ScTaO4 (Cmmm): setting the band gap through the choice of biaxial strain in the (001) plane

I searched for the biaxial strain in the (001) plane that gives ScTaO4 (Cmmm) a band gap of 2.562 eV, accepting a deviation of 0.005 eV. All runs used PBEsol with VASP 6.6.1. The available settings are limited to -1.6, -0.8, 0, +0.8 and +1.6 %, so the answer has to be taken from among these.

At 0 %, the calculation gives 2.538 eV. This falls short of the target. To find out which direction raises it, a second run at -0.8 % was made, giving 2.560 eV. This agrees with 2.562 eV within the tolerance, so no further runs are needed.